# Choice of the strain along [110] under uniaxial stress for a prescribed volume per atom of Al10CuPt4 (I4/mmm)

For Al10CuPt4 (I4/mmm), the strain along [110] under uniaxial stress required for a volume per atom of 17.30 Å³ within 0.01 Å³ is located by successive PBE runs in VASP. Calculations are available only at the following settings: -2.4, -1.2, 0, +1.2 and +2.4 %.

Starting at -1.2 %, the calculation returns 17.20 Å³. The current value is too low. Since stretching a crystal usually gives it more volume, the next run uses 0 % and gives 17.25 Å³. A linear fit to the two most recent results places the target near +1.2 %. At +1.2 %, the nearest setting available, the result is 17.31 Å³. The target of 17.30 Å³ is thus reached within tolerance after three runs.